Finding the biaxial strain in the (001) plane that gives Y2C3N6 (C2/m) a chosen strain normal to the plane

For Y2C3N6 (C2/m), what biaxial strain in the (001) plane gives a strain normal to the plane of −0.580 % within 0.080 %? Calculations with HSE06, done in the unnamed code, will tell us. The available settings are -2.4, -1.2, +1.2 and +2.4 %. Any answer therefore has to be one of these values.

We begin at −2.4 % and obtain 0.876 %. The result so far is too high. Since a crystal that is stretched in a plane usually gets thinner across it, the next setting should lie on the side that corrects this, so we ran −1.2 %, which gave 0.427 %. A linear estimate from the last two runs puts the target at roughly +1.5 %. The nearest setting available is +1.2 %, and the run there yields −0.407 %. We moved in the right direction but stopped short of the target. Going on to +2.4 % gives −0.795 %. No available setting gives a result within the tolerance. The neighbouring settings +1.2 % and +2.4 % bracket the target of −0.580 %, yet both miss it. Of the two, +1.2 % comes closest, at −0.407 %. Interpolating linearly between them, we would expect the target near +1.7 %.